At which strain along [111] under uniaxial stress does the volume per atom of ZrW2 (cubic Laves) come to 18.689 Å³ within 0.010 Å³? This was determined from a series of PW91 calculations performed with SIESTA 5.4.2. Runs are available at -1.2, 0, +1.2 and +2.4 % and at no other settings.

At 0 %, the calculated value is 18.775 Å³. The value obtained so far is too high. Since stretching a crystal usually gives it more volume, the next run was made at −1.2 %, which gives 18.688 Å³. As this falls within the tolerance, the search stops, having taken two runs in total. Exactly 18.689 Å³ would be expected near −1.19 %, as estimated by interpolation between the runs.